Tuning the volume per atom of ZrO2 (I4_1/amd) by biaxial strain in the (001) plane

To find the biaxial strain in the (001) plane at which ZrO2 (I4_1/amd) has a volume per atom of 14.13 Å³ within 0.01 Å³, runs at several settings are calculated with PBEsol in VASP. Calculations are available only at -1, 0, +1 and +2 %.

At +2 %, the first calculation gives 14.43 Å³. So far the value is too high. It is known that stretching a crystal usually gives it more volume, and this points to +1 % as the next setting. The calculation there gives 14.32 Å³. By a linear estimate from the last two runs, the target lies at about -0.7 %. The closest setting that can be used is -1 %, and it gives 14.13 Å³. The target is reached within the tolerance, and the search finishes here.